We searched 9 crystals of space group C2 for a minimum optical phonon frequency of 45.1 cm⁻¹ (within 4.0 cm⁻¹). The minimum optical phonon frequency of each candidate was computed in turn with PET-OMat-S in UPET.

Earlier calculations give the bulk modulus for every candidate, as summarised in the following table.

```
candidate,bulk modulus (GPa)
ZrTi2TaSi6Ge2,135
ZrTi2NbSi6Ge2,132
AlInCdTe2S2,28
Cu2B2Te3S,77
ZrTiSi3Ge,121
CdHg5S6,14
Al3GaOs2,182
Cu6TeSCl2,63
ZrTi2VSi6Ge2,134
```

Earlier work on crystals of space group C2 shows that their bulk modulus and minimum optical phonon frequency mostly rise together: a higher bulk modulus tends to mean a higher minimum optical phonon frequency. This informs our choice.

The search starts with Al3GaOs2, which gives 110.9 cm⁻¹.

This is too high, so we turn to a crystal with a lower bulk modulus: ZrTiSi3Ge, whose bulk modulus is 121 GPa. It gives 133.6 cm⁻¹.

ZrTiSi3Ge does not follow the rule of thumb: its result lies further from the target, so the bulk modulus is not the whole story. The search continues. To bring the result down, we pick a crystal with a lower bulk modulus, namely AlInCdTe2S2 (28 GPa), and obtain 47.6 cm⁻¹.

This is close enough to 45.1 cm⁻¹ to satisfy the tolerance, and we take this crystal as the result.